**Search over biaxial strain in the (001) plane for the density of HfCo2MoSi2 (Pmc2_1)**

The question was at which biaxial strain in the (001) plane the density of HfCo2MoSi2 (Pmc2_1) reached 9.227 g/cm³, within 0.020 g/cm³. It was answered with PET-MAD-S 1.6 calculations in UPET. Runs were available for -1.5, -0.75, 0, +0.75 and +1.5 %, and only for these.

The run at 0 % came first and yielded 9.387 g/cm³. +0.75 % was run next and gave 9.304 g/cm³. It lay on the side indicated by physics, since stretching a crystal usually lowers its density and the value so far had been too high. A straight line through the last two runs reached the target at about +1.45 %. The nearest available setting was +1.5 %, which gave 9.222 g/cm³. This was within the tolerance, and the search ended after three runs.